The biaxial strain in the (0001) plane at which Bi3Se4 (R-3m) reaches the wanted volume per atom

The aim was a volume per atom of 27.41 Å³ for Bi3Se4 (R-3m), within 0.02 Å³, by adjusting the biaxial strain in the (0001) plane. All runs were LDA calculations in SIESTA. We can run at -3, -2, -1 and 0 %, but not at anything in between or beyond those.

To begin with I did a run at 0 % and got 27.56 Å³.

So far the value had come out too high. As stretching a crystal usually gives it more volume, the sensible next step was -1 %, and that run gave 27.45 Å³.

That step went the right way but not far enough, so I went further, to -2 %, which gave 27.34 Å³.

So the search ends without a match. The target, 27.41 Å³, falls between the results for the neighbouring settings -2 % and -1 %, and neither is within the tolerance. The closest result is 27.45 Å³, for -1 %. On a straight line between the two, the target would be met at about -1.4 %.